The aim of this part is to find the biaxial strain in the (0001) plane at which the density of GaIn3Te4 (P3m1) reaches 5.63 g/cm³, to within 0.01 g/cm³, using PBE+D3 calculations in VASP 6.6.1. Only the settings -3, -2, -1 and 0 % were available for the runs.

I started with a run at 0 %, which gives 5.49 g/cm³. Physics gives a clear hint here: stretching a crystal usually lowers its density. With the value too low, the next setting to try was -2 %, and it produced 5.62 g/cm³. This value is sufficiently close to the target, and so no further runs were needed.